The question is at which biaxial strain in the (11-20) plane the strain normal to the plane of HgS (P3_221) reaches -1.00 %, within 0.10 %. It is answered by r2SCAN+D3(BJ) calculations in VASP. Only the settings -1.5, -0.75, +0.75 and +1.5 % can be used for the runs.

A starting run at -1.5 % yields 1.10 %.

Because a crystal that is stretched in a plane usually gets thinner across it, a value that is too high indicates on which side the next setting should lie. The setting +0.75 % was taken and yielded -0.48 %.

The last two runs are joined by a straight line, which meets the target at about +1.49 %. The nearest setting, +1.5 %, gives -0.93 %.

With this, the target of -1.00 % is met within the tolerance, and the search is ended.